The question is which of 11 crystals that contain oxygen reaches a band gap of 4.8 eV, to within 0.2 eV. Each candidate is calculated separately with GLLB-SC, using GPAW. The structures used here are not relaxed with the same method. They were relaxed earlier with PBEsol.

For every candidate, the mean atomic mass is already known. It is listed in the table below.

```
candidate  structure  mean atomic mass (u)
HfSi2O6         C222                    37
NaScO2          R-3m                    25
Si3GeO8         C2/m                    24
BaZnSO          Cmcm                    63
SrZrO3          Imma                    45
HfSnO4          Cmmm                    60
CO2             Ima2                    15
HfTi3O8           Cm                    38
Zn3CdO4         P3m1                    47
YAuO2       P6_3/mmc                    79
Bi2O3           Fdd2                    93
```

Earlier results for crystals that contain oxygen show that those with a higher mean atomic mass mostly have a smaller band gap. This rule guides the choice of the next candidate.

1. First, BaZnSO is calculated. The result is a band gap of 4.3 eV.
2. To raise the result, we choose a lower mean atomic mass. The candidate HfSnO4 (60 u) gives 4.9 eV.

The result lies within the tolerance around the target, which makes this crystal the answer to the search.